Among 9 crystals that contain tantalum, one with a density of states near the Fermi level within 0.020 states/eV per atom of 0.495 states/eV per atom is sought. Calculations are performed with PBE+SOC in the unnamed code for a single candidate at a time. The volume per atom of each candidate is known from earlier calculations and is listed below.

| candidate | volume per atom (Å³) |
|---|---|
| TaNb (Cmmm) | 18.22 |
| TaRe (Cmmm) | 16.40 |
| TaC (rock salt) | 11.19 |
| TaSiC2 (P6_3mc) | 12.43 |
| TaSi2 (I4/mmm) | 14.74 |
| TaGe (I-4m2) | 18.13 |
| TaMo (Cmmm) | 16.88 |
| TaN (wurtzite) | 13.12 |
| TaW (Cmmm) | 17.03 |

Among crystals that contain tantalum, a larger volume per atom has in earlier results mostly gone with a higher density of states near the Fermi level, and the selection is guided accordingly.

TaMo is calculated first. Its density of states near the Fermi level is 0.724 states/eV per atom.

The value is above the target. A smaller volume per atom is therefore sought, and TaSi2 (14.74 Å³) is calculated next, giving 0.279 states/eV per atom.

According to a linear estimate based on the last two results, the target corresponds to a volume per atom of about 15.78 Å³. TaRe, at 16.40 Å³, is the closest candidate remaining and gives 0.497 states/eV per atom.

Accordingly, this is the crystal sought, and the search is concluded.